We want to know at which biaxial strain in the (0001) plane the volume per atom of Si3Sn2C (P3m1) comes to 20.5 Å³, allowing a deviation of 0.1 Å³. Calculations with LDA in CP2K 2026.2 give the answer. The set of allowed settings is limited to 0, +1.5, +3 and +4.5 %.

A first calculation at 0 % yields 20.0 Å³.

At this point the value is too low. It is known that stretching a crystal usually gives it more volume, so the search moves to +3 %. The result there is 20.9 Å³.

A straight line through the last two runs reaches the target at about +1.7 %. The nearest available setting is +1.5 %, which gives 20.4 Å³.

This meets the tolerance, and the search finishes.